Calculations with MACE-MPA-0 in MACE 0.3.16 were run for HfSiO4 (Fmmm) to find the strain along [010] under uniaxial stress giving a volume per atom of 23.87 Å³, within 0.01 Å³. Runs could be carried out only at -2.4, -1.6, -0.8 and 0 %.

We started at 0 %, which gave 23.97 Å³. Because stretching a crystal usually gives it more volume, a value that was too high pointed towards -1.6 %. The run at -1.6 % gave 23.89 Å³.

The result improved but still missed the target, so the search moved further, to -2.4 %, giving 23.84 Å³. The results for -2.4 % and -1.6 % lay on opposite sides of 23.87 Å³, and these two settings are next to each other in the list, so no further setting was left to try. Neither result was within the tolerance. The closest was -1.6 %, giving 23.89 Å³, and a straight-line estimate between them came to about -1.92 %.